Search over share of Te replaced by O for a target volume per atom of ZnTe (zinc blende)

The volume per atom of ZnTe (zinc blende) should reach 22.8 Å³ within 0.8 Å³. The share of Te replaced by O is varied to find the point. Method: PBEsol, program: VASP. Calculations can be done for 0, 25, 75 and 100 % and for no other settings.

Starting point: 0 %. Result: 28.0 Å³. An extreme setting was used for the first run. The value it gave was too high. The search can only move one way from there. 75 % came next. It gave 15.0 Å³.

The last two points on a straight line give about 30 % for the target. The run goes to 25 %, the nearest option, and gives 23.1 Å³. 25 % gives 23.1 Å³, which meets the target. Three runs were needed.